We want to find, among 11 crystals of space group P3m1, a crystal with a transverse speed of sound of 1.95 km/s, allowing 0.06 km/s either way. The transverse speed of sound is calculated one candidate after another with Stillinger-Weber in LAMMPS. We start from what earlier calculations have already established, namely the volume per atom of each candidate, given in the table that follows.

| candidate | volume per atom (Å³) |
|---|---|
| Zn4TeS3 | 22.195 |
| Cd3Hg3SeS5 | 25.441 |
| Cd6TeSe3S2 | 27.640 |
| Zn6Cd2SeS7 | 21.317 |
| Cd2HgTeS2 | 27.471 |
| Hg3TeSe2 | 29.916 |
| Cd6Te2SeS3 | 28.105 |
| Zn2CdTeS2 | 24.124 |
| Hg6Te2Se3S | 29.312 |
| Hg3Te2Se | 31.771 |
| Zn2Cd4TeS5 | 24.514 |

Earlier results for crystals of space group P3m1 show that volume per atom and transverse speed of sound mostly move in opposite directions, so that a larger volume per atom tends to go with a smaller value of transverse speed of sound. We use this to guide the choice among the candidates. First we calculate Cd6Te2SeS3 and obtain a transverse speed of sound of 2.29 km/s. We are above the target and therefore move to a larger volume per atom. For Hg3TeSe2, at 29.916 Å³, we find 1.42 km/s. Joining the last two results by a straight line, we expect the target near a volume per atom of 28.813 Å³. The closest remaining candidate is Hg6Te2Se3S, at 29.312 Å³, which yields 1.43 km/s. We now check whether any candidate remains worth computing. The results collected so far, interpreted through the rule that guided the search, indicate that the wanted crystal has a volume per atom between 28.105 Å³ and 29.312 Å³. Among the untried candidates there is none with a volume per atom in that range, so the search for 1.95 km/s ends here after three runs. The closest value we reached was 2.29 km/s, belonging to Cd6Te2SeS3.